A search for band gap among crystals that contain sodium

Among 10 crystals that contain sodium, which one reaches a band gap of 8.0 eV, within 0.1 eV? Calculations with PBE+D3(BJ) in GPAW go through them one at a time. The table below shows each candidate's formation energy, as found in earlier calculations.

\begin{tabular}{lrr}
\hline
candidate & structure & formation energy (eV/atom) \\
\hline
Na4SrS2F2 & P4/mmm & -1.846 \\
NaBF4 & Cmcm & -2.956 \\
NaSbI2Cl2 & P3m1 & -0.912 \\
Cs2Na2Br2O & I4/mmm & -1.464 \\
Rb2Na2Br2O & I4/mmm & -1.480 \\
Na2CaH2Cl2 & P4/mmm & -1.176 \\
NaInCl4 & C2/m & -1.486 \\
NaGaTeSe & P3m1 & -0.199 \\
NaGaSe2 & P-6m2 & -0.254 \\
Na3HI2 & P4/mmm & -0.977 \\
\hline
\end{tabular}

Previous results for crystals that contain sodium point to a simple pattern. Where the formation energy is higher, the band gap is mostly smaller, and the search follows that. First up is Rb2Na2Br2O, which gives 1.0 eV. Below target. Next is NaBF4, chosen for its lower formation energy (-2.956 eV/atom), and it gives 8.0 eV. That is a match, which ends the search after two runs.